Which of the crystals that contain sulfur has the bulk modulus we are after?

The search is for one of 10 crystals that contain sulfur with a bulk modulus of 48.9 GPa, give or take 1.0 GPa. Each candidate is calculated in turn with Stillinger-Weber in LAMMPS 22 Jul 2025. We can start from earlier results, which give the following values of mean nearest-neighbour distance for the candidates.

| candidate | mean nearest-neighbour distance (Å) |
|---|---|
| Hg8Te4SeS3 (P3m1) | 2.62 |
| Cd3HgTeSeS2 (Amm2) | 2.58 |
| Zn2Cd4SeS5 (P3m1) | 2.44 |
| Zn3Cd3Te5S (Cm) | 2.60 |
| ZnCd8Hg3Se10S2 (P1) | 2.56 |
| Zn7HgSeS7 (Pm) | 2.36 |
| Cd4HgS5 (Imm2) | 2.53 |
| Zn4HgSe2S3 (R3m) | 2.40 |
| Zn6Te5S (P31m) | 2.52 |
| CdHg4Te4S (Cm) | 2.69 |

Earlier results for crystals that contain sulfur offer a useful guide: those with a larger mean nearest-neighbour distance mostly have a lower bulk modulus. Our first calculation, for CdHg4Te4S, gives 46.7 GPa. The value lies below the target. A crystal with a smaller mean nearest-neighbour distance should help, so Hg8Te4SeS3 (2.62 Å) is next, giving 49.5 GPa. This is the crystal we were looking for.